This search covers 13 crystals of two elements and looks for a maximum zone-centre phonon frequency without LO shift of 140.23 cm⁻¹ within 10.00 cm⁻¹, using TPSS as implemented in VASP 6.6.1 for one candidate after another.

The table below lists the mean atomic mass of each candidate, which is already known.

```
candidate,structure,mean atomic mass (u)
CdSe,wurtzite,95.7
LaBi,rock salt,173.9
NbN,rock salt,53.5
ZrN,rock salt,52.6
TiO2,P4_2/mnm,26.6
AlAs,wurtzite,51.0
CaO,rock salt,28.0
AlAs,zinc blende,51.0
Al2Pd,antifluorite,53.5
NiGe,CsCl type,65.7
CdTe,wurtzite,120.0
HgS,zinc blende,116.3
CdS,zinc blende,72.2
```

A useful guide for crystals of two elements: in earlier results, a higher mean atomic mass mostly came with a lower maximum zone-centre phonon frequency without LO shift. We choose candidates with this in mind.

We start with HgS, which gives 151.72 cm⁻¹.

The result is above the target. We move to a higher mean atomic mass and pick CdTe (120.0 u), which gives 134.18 cm⁻¹.

This is within the tolerance, so the search ends with this crystal after two runs.